Which strain along [100] under uniaxial stress gives WMoN2 (Pmm2) a volume per atom of 10.159 Å³, within 0.008 Å³? Runs with r2SCAN in VASP settle it. Runs are possible only at the following settings: -1.5, -0.75, 0, +0.75 and +1.5 %.

First run: 0 %, result 10.198 Å³. The value so far is too high. Since stretching a crystal usually gives it more volume, the next setting is -0.75 %. It gives 10.158 Å³.

This is within the tolerance of the target, so the search ends. An interpolation between the runs gives about -0.731 % for exactly 10.159 Å³.